We search 11 crystals that contain tantalum for a density of 13.8 g/cm³, within 0.3 g/cm³, calculating one candidate at a time with r2SCAN in the unnamed code. The mean atomic mass is already known for every candidate and is listed below:

\begin{tabular}{lr}
\hline
candidate & mean atomic mass (u) \\
\hline
HfTaCu2 (P-6m2) & 121.63 \\
TaWMo2 (P2/m) & 139.17 \\
NaSr2Ta3O10 (P4/mmm) & 56.32 \\
HfTi2TaO8 (Pm) & 48.60 \\
TaMo (P4/nmm) & 138.45 \\
TaW2Mo2C5 (P-6m2) & 80.06 \\
TaNb5N6 (P-62m) & 60.79 \\
TaAlRu2 (Heusler) & 102.52 \\
TaWMoP3 (P3m1) & 92.28 \\
TaW (Fd-3m) & 182.39 \\
TaV2MoO8 (Cm) & 42.23 \\
\hline
\end{tabular}

To decide which candidate to try, we rely on earlier results for crystals that contain tantalum, in which those with a higher mean atomic mass mostly also have a higher density.

The first candidate is HfTi2TaO8, whose density comes out at 7.1 g/cm³.

Since the result is below the target, we turn to a crystal with a higher mean atomic mass, namely HfTaCu2 (121.63 u). It gives 12.6 g/cm³.

The linear estimate from the last two results is a mean atomic mass of roughly 137.56 u. Among those left, TaMo, at 138.45 u, is nearest, and its calculation gives 13.8 g/cm³.

The search is thus finished after three runs, since this crystal is the one we set out to find.